Using PBEsol in VASP, we look for the strain along [100] under uniaxial stress that brings the uniaxial stress of BaSrTa2O6 (P4/mmm) to -2.9 GPa, within 0.5 GPa. Now, runs can be done at -1.6, -0.8, +0.8 and +1.6 %, but not at any other setting.

First we try -1.6 %. That gives -5.5 GPa. What we have so far is too low. Physics helps here: more stretching needs more tensile stress. Following that, the next setting is +0.8 %, and it gives 2.3 GPa. From the last two runs, a straight line suggests about -0.80 %. So -0.8 % is next, being the nearest we have, and it comes out at -2.6 GPa. So we have hit the target of -2.9 GPa within the tolerance, and it took three runs in total.